We sought the biaxial strain in the (0001) plane at which the mean nearest-neighbour distance of ZnS (P6_3mc) reaches 2.32 Å, within 0.01 Å. The mean nearest-neighbour distance was calculated with PET-MAD-S 1.6+D3(BJ) in UPET. Only -4.5, -3, -1.5 and 0 % are available as settings for the runs.

We started at -3 %. This gives 2.29 Å. The current result is too low. Because stretching a crystal usually moves its atoms apart, the search moved to -1.5 %, which gave 2.30 Å.

We went further in the same direction, to 0 %. This gives 2.32 Å. This lies within the tolerance, which ends the search after three runs.

Each run from the steps above is given in the table below, in the order performed.

\begin{tabular}{lr}
\hline
strain (\%) & mean nearest-neighbour distance (Å) \\
\hline
-3 & 2.29 \\
-1.5 & 2.30 \\
0 & 2.32 \\
\hline
\end{tabular}